Problem: which of 10 crystals that contain tantalum has a formation energy of -0.9122 eV/atom, to within 0.0200 eV/atom? We calculate the formation energy with PET-OMAD-S in UPET 0.3.1, one candidate at a time. Previous calculations have already given the mean nearest-neighbour distance of all candidates, summarised below.

| candidate | structure | mean nearest-neighbour distance (Å) |
|---|---|---|
| Sc3Ta3Ga2N2 | Amm2 | 2.277 |
| TaV2MoCN3 | P3m1 | 2.096 |
| TaNbP2 | P4/mmm | 2.511 |
| TiTaSi4 | F222 | 2.531 |
| HfTa2Nb2C5 | P-1 | 2.214 |
| TaW2Si3 | Cm | 2.528 |
| TaNbWMoAs8 | Cm | 2.563 |
| TaNbN2 | Pmm2 | 2.206 |
| TaS | WC type | 2.495 |
| Ti2TaMoSi4 | Pmm2 | 2.607 |

For crystals that contain tantalum, earlier results suggest a simple rule: a larger mean nearest-neighbour distance usually means a higher formation energy. We let this rule steer the search. Our first candidate, Ti2TaMoSi4, gives -0.4642 eV/atom. The value exceeds the target. Next is Sc3Ta3Ga2N2, with a smaller mean nearest-neighbour distance, namely 2.277 Å. The calculation gives -0.9670 eV/atom. With the value too low, the next choice is TaS, which has a larger mean nearest-neighbour distance of 2.495 Å and gives -0.8596 eV/atom. At this point the search has to stop. We were aiming for -0.9122 eV/atom, and the rule we followed, together with what the calculations gave, narrows the mean nearest-neighbour distance to between 2.277 Å and 2.495 Å. No untried candidate sits in that interval. Of all three runs, the one for TaS came nearest, at -0.8596 eV/atom.